Selecting a crystal by estimated Vickers hardness among crystals that contain phosphorus

Task: among 15 crystals that contain phosphorus, find one with an estimated Vickers hardness of 5.42 GPa (tolerance 0.30 GPa). Method: PET-MAD-S 1.6+D3(BJ), in UPET, one candidate per run. Values of volume per atom from earlier calculations are as follows.

| candidate | structure | volume per atom (Å³) |
|---|---|---|
| Ga2In2Sb2AsP | P1 | 27.2 |
| AlGaIn2As2P2 | Fmm2 | 23.8 |
| B2PN | Pmc2_1 | 8.6 |
| AlIn3Sb2P2 | C2 | 28.2 |
| In3SbAsP | P3m1 | 29.1 |
| In3As2P | I-4m2 | 27.1 |
| AlGa4Sb3AsP | Cm | 25.3 |
| Ga3SbAsP | Imm2 | 23.4 |
| Al3GaP2N2 | Cmc2_1 | 14.8 |
| In4SbAs2P | Cm | 28.8 |
| Ga3In3Sb2P4 | Cm | 25.2 |
| Al2GaB3P6 | Cm | 15.6 |
| GaIn5P6 | P-4m2 | 24.4 |
| AlGa4P5 | I-4 | 20.0 |
| In5As3P2 | Imm2 | 26.9 |

The choice is guided by earlier results for crystals that contain phosphorus, in which those with a larger volume per atom mostly have a lower estimated Vickers hardness.

First candidate: AlIn3Sb2P2, with an estimated Vickers hardness of 3.89 GPa.

The result falls short of the target. Next: In5As3P2, whose volume per atom is smaller (26.9 Å³). Result: 3.94 GPa.

Too low. Next candidate, smaller in volume per atom: AlGa4Sb3AsP (25.3 Å³), with 5.41 GPa.

This crystal is the one sought, and the search ends.